## Screening crystals of space group I4_1md by band gap

The search covers 9 crystals of space group I4_1md. The goal is a band gap of 1.194 eV within 0.090 eV, calculated for each candidate in turn with TPSS in VASP 6.6.1. A separate PBEsol relaxation fixed the crystal structures before this step. You start from the known mean atomic masses of the candidates, listed below.

```json
[
  {"candidate": "Ga2TeS2", "mean atomic mass (u)": 66.23},
  {"candidate": "NbP", "mean atomic mass (u)": 61.94},
  {"candidate": "GeSnO4", "mean atomic mass (u)": 42.56},
  {"candidate": "TaAs", "mean atomic mass (u)": 127.94},
  {"candidate": "NbAs", "mean atomic mass (u)": 83.91},
  {"candidate": "TaN", "mean atomic mass (u)": 97.48},
  {"candidate": "SnSiO4", "mean atomic mass (u)": 35.13},
  {"candidate": "LuAgSeO", "mean atomic mass (u)": 94.45},
  {"candidate": "TaP", "mean atomic mass (u)": 105.96}
]
```

Among crystals of space group I4_1md, those with a higher mean atomic mass mostly have a smaller band gap in earlier results, and this guides our choice.

1. The first candidate is NbAs, and its band gap comes out as 0.000 eV.
2. That is too low, so the next candidate has a lower mean atomic mass: SnSiO4, with 35.13 u. It gives 2.583 eV.
3. The last two points suggest, on a straight line, a mean atomic mass of roughly 61.36 u. Among the remaining crystals NbP is closest, at 61.94 u. Its result is 0.000 eV.
4. From a linear estimate, the target sits at a mean atomic mass of about 49.55 u. GeSnO4, with 42.56 u, is the nearest candidate left and gives 1.255 eV.

That matches the target of 1.194 eV, and the search ends after four runs.